# The minimum direct gap of TaNbO5 (Pmc2_1) as a function of biaxial strain in the (010) plane

The task is to find the biaxial strain in the (010) plane at which TaNbO5 (Pmc2_1) has a minimum direct gap of 3.28 eV, to within 0.01 eV. Calculations with r2SCAN, run in VASP 6.6.1, are used for this. Calculations are available only at the following settings: -1.5, 0, +1.5 and +3 %.

At 0 %, the starting point, the result is 3.18 eV. This is too low. One run does not show which direction to take, so a second run is made at +3 %, giving 3.02 eV. A straight line through the last two points puts the target near −1.9 %. We run at −1.5 %, the nearest available setting, and obtain 3.29 eV. This meets the target of 3.28 eV within the tolerance. The search is complete.